Lattice parameter a across crystals of space group P3m1 that contain oxygen: a targeted search

Target: a lattice parameter a of 3.170 Å ± 0.040 Å. Candidates: 10 crystals of space group P3m1 that contain oxygen. Method: r2SCAN+D3(BJ)-ATM, the unnamed code, one candidate per run. For each candidate the mean atomic mass is known in advance. The table gives these values.

| candidate | mean atomic mass (u) |
|---|---|
| MgZn3O4 | 35.6 |
| YAgTeO | 85.1 |
| MgZn2O3 | 33.8 |
| LaAgTeO | 97.6 |
| InCuO2 | 52.6 |
| Zn3CdO4 | 46.6 |
| InAgTeO | 91.6 |
| AlCuO2 | 30.6 |
| LaAgSO | 73.7 |
| LaAgSeO | 85.4 |

Earlier work on crystals of space group P3m1 that contain oxygen shows that a higher mean atomic mass is mostly found together with a larger lattice parameter a, and this is used to direct the search.

1. LaAgTeO is calculated first, giving a lattice parameter a of 4.262 Å.
2. Since the value lies above the target, MgZn3O4 is chosen for its lower mean atomic mass of 35.6 u. Its result is 3.240 Å.
3. The last two results, taken on a straight line, point to a mean atomic mass of about 31.4 u. The next candidate is therefore AlCuO2 (30.6 u), giving 3.024 Å.
4. Joining the two latest results by a straight line places the target near a mean atomic mass of 34.0 u. MgZn2O3, with 33.8 u, is the nearest remaining candidate and yields 3.217 Å.

Search concluded without a match. On the results so far and the selection rule, the sought crystal should have a mean atomic mass between 30.6 u and 33.8 u, yet none of the remaining candidates falls within that interval. The closest value obtained was that of MgZn2O3, at 3.217 Å.